The band gap of crystals of three elements: a targeted search

Aim of this experiment: find, among 11 crystals of three elements, one with a band gap of 6.14 eV (tolerance 0.20 eV). Method: PBE in VASP, one candidate after the other. The following table gives, for each candidate, the formation energy as found in earlier calculations.

```
candidate	structure	formation energy (eV/atom)
AlIn4Sb5	R3m	-0.117
Sr3CaF8	Pm-3m	-3.927
GeSiC2	P-4m2	0.059
CaMg3F8	Pm-3m	-3.484
ZrGe3O8	Cm	-1.939
NiPdSi4	R-3m	-0.251
Ag3BO3	R-3c	-0.922
LuTaO4	P2_1/c	-3.212
Ca2CdPd	Amm2	-0.493
InB3Sb4	Pmm2	0.432
CrHg2O4	I4/mmm	-0.767
```

For crystals of three elements, earlier results indicate that the band gap is mostly smaller when the formation energy is higher. The next candidate is chosen with this in mind.

We begin with AlIn4Sb5. Result: 0.00 eV.

We are below the target and go to a lower formation energy: the calculation for Sr3CaF8, with a formation energy of −3.927 eV/atom, yields 6.71 eV.

A straight line through the last two results puts the target at a formation energy of about −3.603 eV/atom. Of the remaining candidates, CaMg3F8 (−3.484 eV/atom) comes nearest. It gives 6.09 eV.

This value matches the target of 6.14 eV, so the crystal is the one sought, and we stop here.